Here I determine, with PBEsol calculations in VASP 6.6.1, the strain along [0001] under uniaxial stress at which GePb2C (R3m) has a volume per atom of 24.862 Å³ within 0.010 Å³. Runs were possible only at -1.5, -0.75, 0, +0.75 and +1.5 %, so the answer is limited to these settings.

I start at 0 %, which gives 24.760 Å³.

So far the result is too low, and stretching a crystal usually gives it more volume. I therefore tried +0.75 % next and got 24.828 Å³.

I move further in the same direction to +1.5 %, since the last step was not enough. This gives 24.893 Å³.

Between +0.75 % and +1.5 % there is no further setting to try, and the target of 24.862 Å³ lies between their results. Neither result is within the tolerance, so I report the closer one, +1.5 %, with 24.893 Å³. Linear interpolation suggests the target would be reached at about +1.14 %.